### Finding the number of layers that gives VTe2 (CdI2 type) a target work function

This search asks at which number of layers the work function of VTe2 (CdI2 type) reaches 4.580 eV, within 0.005 eV. PBE+D3(BJ) calculations in GPAW answer it. For this question, the data set offers runs at 1, 2, 3 and 5 layers and nowhere else.

The search begins at 5 layers, which gives 4.603 eV. A value that is too high at the outermost setting leaves only one direction open. The search therefore tries 2 layers next and obtains 4.577 eV. The result is close enough to the target, and no further run is needed.